A screen of crystals that contain indium for a chosen mean nearest-neighbour distance

We have 12 crystals that contain indium. We want one whose mean nearest-neighbour distance is 2.74 Å, give or take 0.03 Å. The mean nearest-neighbour distance comes from r2SCAN calculations in VASP 6.6.1, one crystal after another. The table below gives the mean atomic mass of all candidates. These values are known beforehand.

```
candidate,structure,mean atomic mass (u)
Al2Ga5InSb2P6,Fmm2,59
In3AsP2,I-4m2,80
AlIn5Sb4N2,Pm,93
In6PN5,Cm,66
LiInO,C2/m,46
AlInB2N4,P3m1,27
SrIn2,P6/mmm,106
AlIn2Sb3,Imm2,104
In6As5N,P31m,90
LuAl2InO6,P4/mmm,44
Ga4In2Sb3N3,Cm,76
La2GaInO6,R-3,56
```

For crystals that contain indium, a higher mean atomic mass mostly means a larger mean nearest-neighbour distance. We use this to choose the next candidate.

1. We start with AlIn5Sb4N2. The result is 2.39 Å.
2. The result is below the target. Next: a crystal with a higher mean atomic mass, namely SrIn2 (106 u). Result: 3.11 Å.
3. A straight line through the last two results puts the target at a mean atomic mass of about 99 u. Of the remaining candidates, AlIn2Sb3 comes nearest (104 u). It gives 2.73 Å.

This is the crystal we wanted. It took three runs.